## Finding the share of O replaced by P at which CO2 (Ima2) reaches a target distance to the site's neighbours

In this protocol the share of O replaced by P is varied until the distance to the site's neighbours of CO2 (Ima2), calculated with PBEsol in VASP 6.6.1, matches 1.94 Å within 0.02 Å. The setup permits computations at 0, 4.17, 6.25 and 12.5 %, and no further settings are included in the series.

At 0 %, the starting point of the search, the result is 1.38 Å. The extreme setting used in the first run produced a value that was too low, which leaves only one side of the range open. The run with 6.25 % follows and gives 1.88 Å.

The last step went in the right direction but not far enough, so we continue further to 12.5 %, which gives 1.94 Å. Since this falls inside the tolerance, the search ends, after three runs in total.